So for HfB2 (P6/mmm), we're looking for the pressure where the minimum optical phonon frequency comes out at 429.5 cm⁻¹, within 1.0 cm⁻¹. The runs are PET-OMAD-S, done in UPET 0.3.1. Runs are possible at 0, 2.5, 5 and 10 GPa. That's the full list.

At 0 GPa, the result is 417.0 cm⁻¹. That's our starting point. The first run used the extreme setting. Its value came out too low. That leaves one direction. We try 5 GPa and get 429.6 cm⁻¹.

So the answer is 5 GPa, with 429.6 cm⁻¹. We needed two runs to get there. For exactly 429.5 cm⁻¹, interpolation between the runs gives about 4.96 GPa.